Which strain along [010] under uniaxial stress gives LaLuO3 (C2/m) the band gap we want

At what strain along [010] under uniaxial stress does the band gap of LaLuO3 (C2/m) come to 3.790 eV (within 0.007 eV)? To find out, we ran PBE+D3 calculations in CP2K. We relaxed the structures with PBE first and then ran the calculations on them. Runs can only be done at the following settings: -1.5, -0.75, 0, +0.75 and +1.5 %.

Starting at 0 %, we get 3.875 eV. The value is too high, but one run does not show the direction. We try +0.75 % next and get 3.911 eV. A linear estimate based on the last two runs lands at about -1.77 %. The run at the nearest setting, -1.5 %, gives 3.793 eV. With that, the result is inside the tolerance and no further runs are needed.